Searching crystals of three elements for a target band gap

We look for a crystal with a band gap of 2.15 eV, give or take 0.20 eV, among 8 crystals of three elements. The band gap is computed for one candidate after another, with PBE0@PBE in GPAW. The geometries come from an earlier relaxation with PBEsol. We already have the mean atomic mass for all candidates, as listed below.

\begin{tabular}{lrr}
\hline
candidate & structure & mean atomic mass (u) \\
\hline
SnPbO3 & cubic perovskite & 75 \\
CaClF & P4/nmm & 32 \\
Al2GaF9 & P4/mmm & 25 \\
Al4Bi2O9 & Pbam & 45 \\
AlBiO4 & P3\_221 & 50 \\
KNaF2 & P4/mmm & 25 \\
Zn2SeS & P3m1 & 60 \\
Ga3SbAs2 & Imm2 & 80 \\
\hline
\end{tabular}

Earlier results for crystals of three elements show that those with a higher mean atomic mass mostly have a smaller band gap, which helps choose where to look next.

The search begins with CaClF. Its band gap is 8.13 eV.

The result is too high, so the next mean atomic mass should be higher. SnPbO3 has 75 u. It gives 3.73 eV.

The value lies above the target, and Ga3SbAs2, whose mean atomic mass of 80 u is higher, is tried next. The result is 1.33 eV.

We are closing this search with no hit. Judging by the results so far and the rule we searched by, the mean atomic mass of the wanted crystal should lie between 75 u and 80 u. None of the untried candidates has a mean atomic mass in that interval. The closest was Ga3SbAs2, with 1.33 eV.